Which of 9 crystals of four elements reaches a maximum zone-centre phonon frequency without LO shift of 764 cm⁻¹, within 20 cm⁻¹? We compute candidates one by one using SevenNet-l3i5 in SevenNet 0.13.0.

Earlier calculations supply the mean nearest-neighbour distance of the candidates. They appear in the following table.

```
candidate     structure  mean nearest-neighbour distance (Å)
Mn3GaCo3Pb         P4mm                               2.4866
TaPb2BiO6          Pmm2                               2.0970
TaNb2CN2             Cm                               2.2354
Fe3Co3Ni4Pd2         Cm                               2.4510
BaCaNb2O6        P4/mmm                               2.2045
Sc2CoRuO6          C2/m                               1.9986
MgZrInC           P-6m2                               2.5105
ScPb2SbO6         Fm-3m                               2.1868
RbKCa2F6          Fm-3m                               2.4368
```

Within crystals of four elements, earlier results show that a larger mean nearest-neighbour distance mostly means a lower maximum zone-centre phonon frequency without LO shift. The search relies on this rule for these crystals only.

1. We start with TaNb2CN2 and get 613 cm⁻¹.
2. Below target, so a smaller mean nearest-neighbour distance is next: TaPb2BiO6 (2.0970 Å) gives 801 cm⁻¹.
3. Too high. We pick ScPb2SbO6 with a larger mean nearest-neighbour distance of 2.1868 Å and obtain 764 cm⁻¹.

That matches 764 cm⁻¹, and the search ends with this crystal after three runs.